Among 13 sulfur-doped crystals that contain nitrogen, we search for one whose substitution energy equals 1.453 eV to within 0.100 eV. Each candidate is calculated in turn with SevenNet-l3i5 in SevenNet 0.13.0. Each candidate's distance to the site's neighbours is known from earlier calculations. These values are shown below.

| candidate | crystal structure | defect | mean distance to neighbours (Å) |
|---|---|---|---|
| Ti3CN2 | P-3m1 | S-doped, cell of 24 atoms | 2.3002 |
| Y3Sc2Al2N7 | R3m | S-doped, cell of 42 atoms | 2.5247 |
| TaNbN2 | P-6m2 | S-doped, cell of 48 atoms | 2.3851 |
| ZrN | rock salt | S-doped, cell of 32 atoms | 2.4554 |
| HfNbCN | P3m1 | S-doped, cell of 36 atoms | 2.4224 |
| Zr3Hf2NbN6 | P2/m | S-doped, cell of 24 atoms | 2.4587 |
| HfIN | – | S-doped, sheet, cell of 24 atoms | 3.2674 |
| YScAlN3 | P3m1 | S-doped, cell of 24 atoms | 2.4226 |
| Zr3CN | R3c | S-doped, cell of 30 atoms | 2.5235 |
| InN | wurtzite | S-doped, cell of 36 atoms | 2.4930 |
| Si3Ge3N8 | P-6 | S-doped, cell of 28 atoms | 2.1630 |
| MgGeN2 | R-3m | S-doped, cell of 28 atoms | 2.3682 |
| Ca2NCl | P-3m1 | S-doped, cell of 36 atoms | 2.7022 |

Earlier results give a useful pointer here: among sulfur-doped crystals that contain nitrogen, those with a larger distance to the site's neighbours tend, in most cases, to have a lower substitution energy. The search starts with S-doped InN, whose substitution energy is found to be -0.750 eV. As the value is too low, the next candidate should have a smaller distance to the site's neighbours. For S-doped Si3Ge3N8, with 2.1630 Å, the calculation gives 2.758 eV. A linear estimate from the last two results suggests a distance to the site's neighbours near 2.2858 Å. The closest remaining candidate is S-doped Ti3CN2, with 2.3002 Å, which yields 1.975 eV. Fitting a straight line to the last two results places the target at a distance to the site's neighbours of about 2.3917 Å. Among those left, S-doped TaNbN2 with 2.3851 Å comes closest, and the calculation returns 1.542 eV. That crystal meets the target within the tolerance, so the search concludes here, having taken four runs.